Finding the pressure that gives ZrHf5N6 (P-6m2) the volume per atom I want

To find the pressure at which ZrHf5N6 (P-6m2) has a volume per atom of 11.39 Å³ (within 0.03 Å³), I ran a series of r2SCAN calculations with GPAW 26.7.0. Keep in mind that the available settings are limited to 0, 4, 8 and 16 GPa.

The search begins at 0 GPa, which gives 11.71 Å³.

The value so far is too high, and since pressure lowers the volume per atom, the next setting to try is 8 GPa, which gives 11.39 Å³. That meets the target within the tolerance, so we can stop here.